This memo sets out a search among 9 crystals of space group I-42d for a band gap of 2.05 eV within 0.07 eV, calculating one candidate at a time with PBE0 in the unnamed plane-wave code.

Known values of mean atomic mass for the candidates are as follows.

| candidate | mean atomic mass (u) |
|---|---|
| ZnPbP2 | 83.63 |
| InCuSe2 | 84.08 |
| ZnGeAs2 | 71.96 |
| AlCuSe2 | 62.12 |
| CdGeP2 | 61.75 |
| CuBSe2 | 58.07 |
| GaCuSe2 | 72.80 |
| ZnGeP2 | 49.99 |
| ZnGeSb2 | 95.38 |

Past results for crystals of space group I-42d suggest that a higher mean atomic mass mostly means a smaller band gap, and this is used to guide the search.

Starting with CdGeP2, the band gap comes out at 2.34 eV.

Since the value is too high, the search moves to a higher mean atomic mass and takes AlCuSe2 (62.12 u), which yields 2.95 eV.

The result for AlCuSe2 moved away from the target, contrary to the rule of thumb, so the mean atomic mass is not the only factor at work. Being too high, this points towards a higher mean atomic mass. The candidate ZnPbP2, with a mean atomic mass of 83.63 u, gives 1.16 eV.

The last two results, joined by a straight line, point to a mean atomic mass of about 72.94 u. GaCuSe2, with 72.80 u, is the closest remaining candidate and gives 2.02 eV.

This crystal meets the requirement, and no further candidates need checking.